Which of the crystals that contain zinc has the wanted band gap

Question: which of these 12 crystals that contain zinc reaches a band gap of 2.135 eV, within 0.100 eV? I answer it by calculating candidates one by one with HSE06 in VASP 6.6.1.

The mean atomic mass of each candidate is already known and listed below.

```
candidate           mean atomic mass (u)
Mg2ZnAs2 (P3m1)                     52.8
HfZnN2 (I4_1/amd)                   68.0
ZnS (R3m)                           48.7
ZnAl4As4S (R3m)                     50.5
Sr2ZnBiP (P2_1/m)                   96.1
ZnAgPO4 (I-4)                       38.3
ZnSe (zinc blende)                  72.2
ZnAlNO (Pca2_1)                     30.6
Zn2AlCuTe4 (Ama2)                   91.5
Mg4ZnCdO6 (P-3m1)                   30.9
Zn2AlCuTe4 (I-4)                    91.5
ZnAlPSe (R3m)                       50.6
```

Earlier results for crystals that contain zinc show that those with a higher mean atomic mass mostly have a smaller band gap. I use this to choose the next candidate.

I start with Zn2AlCuTe4 (I-4), whose band gap comes out as 2.030 eV.

Too low. I move to a lower mean atomic mass and choose HfZnN2 (68.0 u), which gives 2.137 eV.

With this I have found the crystal for the target of 2.135 eV after two runs.